Mn5Ge3 (P6_3/mcm): choosing the pressure to reach a target shortest interatomic distance

The target is a shortest interatomic distance of 2.383 Å for Mn5Ge3 (P6_3/mcm), with a tolerance of 0.002 Å. We vary the pressure and calculate each setting with PBEsol in the unnamed code. Keep in mind that calculations can be run only at 0, 0.3, 0.7, 1.5, 3, 5, 7.5 and 10 GPa, so the answer has to be one of these settings.

We start at 1.5 GPa and obtain 2.408 Å. The result so far is too high, and pressure usually brings the atoms closer together. On that basis the search continues with 3 GPa, which returns 2.401 Å.

The last two points, joined by a straight line, suggest about 6.86 GPa. We take the nearest available setting, 7.5 GPa, which gives 2.382 Å. Since this is within the tolerance, we stop here.

The runs discussed above are listed in the table that follows, in the order they were performed.

```
pressure (GPa)  shortest distance (Å)
1.5                             2.408
3                               2.401
7.5                             2.382
```